We search 11 crystals that contain sulfur for a minimum direct gap of 0.93 eV, within 0.10 eV, calculating one candidate at a time with LAK in VASP.

The candidates and their known mean atomic masses are as follows.

```
candidate  structure  mean atomic mass (u)
ZnHgSeS          R3m                 94.25
ZrS2           Fd-3m                 51.78
TiPbS3          P4mm                 70.25
Zn3SeS2        I-4m2                 56.54
KCSN            Pbcm                 24.29
Mg3CdSeS3       Amm2                 45.06
Mg5SeS4        I-4m2                 32.87
Ga2TeSeS          Cc                 75.62
SrMgS2          R-3m                 44.01
IrSbS          P2_13                115.35
Pb2TeS        P4/mmm                143.51
```

For crystals that contain sulfur, previous calculations show a trend: as the mean atomic mass rises, the minimum direct gap mostly falls. A higher mean atomic mass therefore suggests a smaller minimum direct gap. The first candidate is Pb2TeS, with a minimum direct gap of 0.74 eV. To raise the result, we choose ZnHgSeS, whose mean atomic mass of 94.25 u is lower. The calculation gives 0.36 eV. The calculation for ZnHgSeS moved away from the target. The mean atomic mass is therefore not the only guide, but the search goes on. Since the value falls short of the target, TiPbS3 follows, with a lower mean atomic mass of 70.25 u. It yields 1.00 eV. This result lies within the tolerance, which identifies the crystal being searched for.